PBEsol calculations in the unnamed plane-wave code, one candidate at a time, seek an effective hole mass of 0.513 mₑ (within 0.010 mₑ) among 12 crystals that contain sulfur. The table lists the minimum direct gap of each candidate, as obtained in earlier calculations.

| candidate | structure | minimum direct gap (eV) |
|---|---|---|
| Pb6Te3SeS2 | P31m | 0.99 |
| Zn4TeSe2S | I-42m | 1.30 |
| ZnCuAgSiS4 | I-4 | 1.09 |
| ZnBeS2 | R3m | 3.20 |
| Ag2SeC2SN2 | Pm | 2.27 |
| CdCuAgSiS4 | I-4 | 0.90 |
| ZnCd5Se3S3 | P3m1 | 0.56 |
| MgZnS2 | P3m1 | 2.39 |
| Cd5S4O | I-4m2 | 0.65 |
| CaLa2S4 | I-42d | 2.03 |
| MgCu2SiSe2S2 | Fmm2 | 1.21 |
| Zn5HgS6 | P3m1 | 0.96 |

In earlier results for crystals that contain sulfur, the effective hole mass is mostly larger where the minimum direct gap is larger. Candidates are chosen accordingly.

For ZnCuAgSiS4, the first candidate, the effective hole mass is 0.455 mₑ.

Too low. Next is Zn4TeSe2S, whose minimum direct gap is larger at 1.30 eV, giving 0.258 mₑ.

The result for Zn4TeSe2S goes the wrong way, showing that minimum direct gap is not all that counts. The search continues. To bring the value up, MgZnS2 with a larger minimum direct gap (2.39 eV) is calculated next: 0.513 mₑ.

This crystal meets the target 0.513 mₑ within the tolerance and ends the search after three runs.